The aim is to find which of 11 crystals that contain phosphorus has a minimum direct gap of 0.75 eV, within 0.06 eV. The minimum direct gap is calculated for one candidate at a time with PBE+D3(BJ) in SIESTA. The crystal structures had been relaxed with PBE before these calculations.

The following table gives the known mean atomic mass of each candidate.

| candidate | mean atomic mass (u) |
|---|---|
| Ga7As6P (R3m) | 69 |
| AlIn4As3P2 (R3m) | 77 |
| Al2Ga3As4P (R3m) | 59 |
| Al3BP4 (Cm) | 27 |
| LiPN2 (I-42d) | 16 |
| AlGa2As2P (P3m1) | 58 |
| Al3Ga3AsP5 (P1) | 43 |
| AlGa2B2P5 (R3m) | 34 |
| Al2GaAsP2 (Imm2) | 43 |
| Al4InAs2P3 (R3m) | 47 |
| Al3GaAs3P (R3m) | 51 |

Among crystals that contain phosphorus, a higher mean atomic mass has mostly come with a smaller minimum direct gap in earlier results. The search used this to decide which candidate to try.

The first calculation, for Al3BP4, gives 0.85 eV. The result is above the target, so we choose a crystal with a higher mean atomic mass, namely AlGa2B2P5 (34 u). It gives 0.77 eV. This crystal is therefore the one the search was looking for.